Solving for the biaxial strain in the (100) plane at which HfPtS4 (P2/m) reaches a target mean nearest-neighbour distance

The question is at which biaxial strain in the (100) plane the mean nearest-neighbour distance of HfPtS4 (P2/m) reaches 2.4253 Å. A tolerance of 0.0006 Å is allowed. Calculations with LDA in VASP answer it. The search is limited to the settings -0.75, 0, +0.75 and +1.5 %.

At +1.5 %, the first run yields 2.4271 Å.

The value so far is too high. We know that stretching a crystal usually moves its atoms apart. The next setting is therefore 0 %. It gives 2.4216 Å.

A linear estimate puts the target at about +1.01 %. The closest setting we can use is +0.75 %. This yields 2.4243 Å.

The search ends without a match. Neighbouring settings +0.75 % and +1.5 % bracket the target 2.4253 Å. Both results lie outside the tolerance. Setting +0.75 % comes closest, with 2.4243 Å. Interpolating between the two gives about +1.02 %.